Using CP2K 2026.2 with PBEsol, we searched for the thickness of a film with (11-20) faces that brought the work function of HfMoN2 (P-6m2) to 3.930 eV, within a tolerance of 0.002 eV. Only the settings 4.5, 6, 7.4 and 8.9 Å were available for the calculations.

The first run, at 4.5 Å, gave 3.687 eV. With the first result too low at an end of the available range, all remaining candidates lay on a single side. 7.4 Å was tried next and gave 3.935 eV.

Since the target fell between the values obtained at 4.5 Å and 7.4 Å, an intermediate run at 6 Å followed and yielded 3.929 eV. This value fell within the tolerance, so the search was concluded after three runs.

For reference, the complete set of runs is tabulated below in the order of execution.

```
thickness (Å),work function (eV)
4.5,3.687
7.4,3.935
6,3.929
```